Finding a target mean nearest-neighbour distance within crystals that contain gallium

The question is which of 16 crystals that contain gallium reaches a mean nearest-neighbour distance of 2.49 Å, within 0.03 Å. I compute the candidates one by one with LDA in SIESTA.

Each candidate's mean atomic mass is known beforehand and appears below.

```
candidate    structure  mean atomic mass (u)
GaInAs2         P4/mmm                    84
GaBr3             R-3c                    77
GaB3As4            R3m                    50
Ga3SbN2          I-4m2                    60
GaInTe2         P6_3mc                   110
Sc3GaO6             R3                    30
LiGaNCl            R3m                    32
Mn6GaSnC2       P4/mmm                    54
Ga4PN3           P-6m2                    44
GaAlP2             R3m                    40
Al3GaB2N6           Cm                    21
ZnAl3GaCdO8        R3m                    33
Ga2In3As3P2        R3m                    77
GaAlAs2         P4/mmm                    62
Ga2Cd3O6           R3m                    52
Ga3P3H2            R3m                    38
```

I chose candidates with this in mind: among crystals that contain gallium, earlier results show that the mean nearest-neighbour distance is mostly larger where the mean atomic mass is higher. I start with ZnAl3GaCdO8, whose mean nearest-neighbour distance comes out at 1.93 Å. That is too low, so I take a crystal with a higher mean atomic mass next: Ga2In3As3P2, with 77 u. It gives 2.48 Å. So this crystal is the one I was looking for, found after two runs.